Which biaxial strain in the (001) plane gives InAs (zinc blende) a minimum optical phonon frequency of 230.05 cm⁻¹, within 0.50 cm⁻¹? Runs with GFN1-xTB in tblite 0.8.0 settle it. You can run the calculation at -2, -1, +1 and +2 %, but at no other setting.

Starting point: +1 %, giving 224.82 cm⁻¹. The value is too low, and with only one run the direction is open, so a second run is made at −2 %. Result: 231.25 cm⁻¹. A linear estimate based on the last two runs gives about −1.4 %. The closest setting available is −1 %, with 229.98 cm⁻¹. The result is close enough to 230.05 cm⁻¹, and the search ends here.